**Searching over the pressure for a target lattice parameter a in ZnNiPCl (I-4m2)**

At what pressure does the lattice parameter a of ZnNiPCl (I-4m2) reach 4.54 Å, to within 0.01 Å? We answer this with calculations using PBE in VASP 6.6.1. The runs are restricted to 0, 1.5, 3 and 6 GPa, and no other settings can be used.

Starting at 0 GPa, we obtain 4.63 Å. At this stage the value is too high. We know that pressure usually shortens the lattice parameters, so we move to 3 GPa and obtain 4.58 Å. From a straight line through the two most recent points, the target lies near 5.4 GPa. At 6 GPa, the nearest available setting, the result is 4.54 Å. This result is close enough to the target, so no further runs are needed.